# Finding a target elastic constant C44 among crystals with the spinel structure that contain oxygen

PBEsol calculations in Quantum ESPRESSO are used to find, among 11 crystals with the spinel structure that contain oxygen, one with an elastic constant C44 of 46 GPa. A result within 5 GPa counts as a match. Candidates are calculated one by one. The formation energies of the candidates come from earlier calculations. They are as follows.

\begin{tabular}{lr}
\hline
candidate & formation energy (eV/atom) \\
\hline
Ag2WO4 & -1.20 \\
MgRh2O4 & -1.32 \\
MgIr2O4 & -1.04 \\
Sc2CdO4 & -2.92 \\
Li2MoO4 & -2.20 \\
Rb2MoO4 & -2.09 \\
MgGa2O4 & -2.22 \\
MgAl2O4 & -3.06 \\
Sc2ZnO4 & -3.00 \\
CdAl2O4 & -2.51 \\
ZnAl2O4 & -2.70 \\
\hline
\end{tabular}

The choice is guided by earlier results for crystals with the spinel structure that contain oxygen. In these, a higher formation energy mostly comes with a lower elastic constant C44. The first candidate is MgAl2O4. Its elastic constant C44 comes out at 142 GPa. Too high. MgRh2O4 is chosen next for its higher formation energy of -1.32 eV/atom. The result is 60 GPa. The result is above the target. The next candidate should have a higher formation energy. MgIr2O4, at -1.04 eV/atom, gives 41 GPa. This crystal is the match. The search took three runs.